### Looking for the right bulk modulus among crystals that contain oxygen

We're looking among 11 crystals that contain oxygen for one with a bulk modulus of 51.37 GPa, to within 4.00 GPa. We work through them one by one, using PBEsol in VASP. Here is the formation energy of each candidate, from earlier calculations:

```
candidate     structure  formation energy (eV/atom)
BaCaNb2O6         Fm-3m                       −2.93
MgCdO2              R3m                       −1.82
Al2InCu3O6         C2/m                       −1.80
Sr3LiAsO6          R-3c                       −2.47
Mg2TiGeO6            R3                       −2.65
BeO         zinc blende                       −2.84
ZnCd3O4           Pm-3m                       −1.08
ZrGeO4           P4/nbm                       −2.66
Mg4ZnCdO6          P2/m                       −2.25
AlGaO3             Imma                       −2.44
InCuO            P4_322                       −0.45
```

In crystals that contain oxygen, the trend from earlier results is that the bulk modulus is mostly lower where the formation energy is higher. We'll let that guide the choice. The first candidate is AlGaO3, which gives 212.31 GPa. Too high. Next is InCuO, whose formation energy is higher at −0.45 eV/atom, and it gives 49.24 GPa. So the search stops here: this crystal is the one, found after two runs.